### Which of the crystals that contain scandium has the wanted density

The task: among 11 crystals that contain scandium, find a crystal with a density of 4.224 g/cm³, within 0.080 g/cm³. SevenNet with SevenNet-0 calculates one candidate after another. For every candidate, we already know the mean atomic mass, listed here:

```
candidate    structure  mean atomic mass (u)
Ba2ScNbO6       P4/mmm                    51
Sc4AlN5           C2/m                    28
ScZn2Ru        Heusler                    69
Sc2InBN4        P4/mmm                    34
Sc2Al3Mo4C3       Cmcm                    49
Sc2Al2SiO8        C2/m                    23
LuScAl2S6       P2_1/c                    47
LaSc2SbO6          R32                    45
KScHfSnO6           Pm                    48
LiScN2O7            C2                    17
YSc6GaN8           P-1                    34
```

Among crystals that contain scandium, a higher mean atomic mass mostly goes with a higher density, as earlier results show. The search uses this to choose its candidates.

1. The first candidate, KScHfSnO6, gives 5.577 g/cm³.
2. Too high, so we pick a crystal with a lower mean atomic mass, namely Sc2InBN4 at 34 u. It yields 4.971 g/cm³.
3. A linear estimate from the last two results points to a mean atomic mass near 17 u. The closest remaining candidate is LiScN2O7 (17 u), which yields 2.852 g/cm³.
4. From a straight line through the last two results, the target corresponds to a mean atomic mass of about 28 u. Of the crystals left, Sc4AlN5 (28 u) fits best and returns 4.221 g/cm³.

So the search ends here, with the crystal it looks for.